# Finding the biaxial strain in the (001) plane that gives SiGe (Pm) a chosen mean nearest-neighbour distance

The question here is at which biaxial strain in the (001) plane the mean nearest-neighbour distance of SiGe (Pm) reaches 2.3916 Å, within 0.0010 Å. I answered it with Tersoff calculations in LAMMPS. The calculations can only be done at -1, 0, +1 and +2 %.

I started at 0 %. This gives 2.3829 Å.

So far the result is too low. Since stretching a crystal usually moves its atoms apart, the next setting should be +2 %. The run with +2 % gives 2.4002 Å.

Following a straight line through the last two points, the target lies near +1.0 %. The next run is therefore at +1 %. It gives 2.3920 Å.

This is within the tolerance. The search is complete.